Finding the biaxial strain in the (001) plane that gives ZnRh2O4 (spinel) a chosen strain normal to the plane

At which biaxial strain in the (001) plane does the strain normal to the plane of ZnRh2O4 (spinel) reach 1.210 %, within 0.300 %? Calculations with CHGNet 0.3.0 in the chgnet package answer this. The search is limited to the settings -2, -1, +1 and +2 %, since runs are possible there and nowhere else.

The first run, at -2 %, gives 2.715 %. So far the result is too high. It is known that a crystal that is stretched in a plane usually gets thinner across it. This points to +1 % as the next setting, which gives -1.490 %. A straight line through the last two runs reaches the target at about -0.9 %. The nearest available setting is -1 %, which gives 1.363 %. This is within the tolerance. The search is complete.